I want to find the pressure at which Sc3GaO6 (R3) has a lattice parameter a of 5.17 Å, within 0.01 Å. For this I use LDA in Quantum ESPRESSO. Runs are possible at 0, 4, 8 and 12 GPa, and at no other settings.

The first run, at 0 GPa, gives 5.19 Å.
I have a value that is too high. Because pressure usually shortens the lattice parameters, the next setting to try is 4 GPa, and it yields 5.17 Å.
This is near enough to 5.17 Å, and the search is finished.